Here we search 11 films with (110) faces that contain oxygen for a band gap of 0.648 eV, allowing 0.100 eV either way. Every calculation is an r2SCAN run in VASP, made for one candidate before moving on.

From earlier calculations, the mean nearest-neighbour distance of each candidate is already known, as listed below.

```
candidate       crystal structure    film  mean nearest-neighbour distance (Å)
YAsO4(110)               I4_1/amd   7.5 Å                                1.796
TaAlO4(110)                I4_1md   4.6 Å                                1.835
Ba2CaMoO6(110)              Fm-3m  11.8 Å                                2.122
TiO2(110)                P4_2/mnm  16.2 Å                                1.897
SiO2(110)                  rutile   8.9 Å                                1.729
ZrHfO4(110)                I4_1/a   3.6 Å                                1.985
Zn3SO2(110)                Cmc2_1  10.2 Å                                2.002
Ge2N2O(110)                Cmc2_1   4.9 Å                                1.755
PbO2(110)                  rutile   7.1 Å                                2.126
HfO2(110)                I4_1/amd   7.0 Å                                1.978
Li2SiO3(110)               Cmc2_1  14.0 Å                                1.703
```

Earlier results for films with (110) faces that contain oxygen show that those with a larger mean nearest-neighbour distance mostly have a smaller band gap. We use this to guide the choice.

1. The first candidate is HfO2(110), whose band gap comes out at 3.978 eV.
2. To bring the value down, we move to Ba2CaMoO6(110), whose mean nearest-neighbour distance of 2.122 Å is larger. Its result is 2.385 eV.
3. That is too high, so we turn to a crystal with a larger mean nearest-neighbour distance: PbO2(110), whose mean nearest-neighbour distance is 2.126 Å. It gives 0.662 eV.

So this is the crystal we were seeking, and no further candidates need be examined.